At which biaxial strain in the (10-10) plane does ZnS (P6_3mc) have a volume per atom of 19.027 Å³, within 0.020 Å³? This is determined with PBEsol calculations in VASP. Calculations can be set up at -1, -0.5, 0, +0.5 and +1 % and at no other settings.

The search begins at 0 %, with a result of 19.233 Å³. Stretching a crystal usually gives it more volume. As the value is too high, -1 % is the next setting to try. It gives 19.020 Å³. The target is met within the tolerance, which ends the search.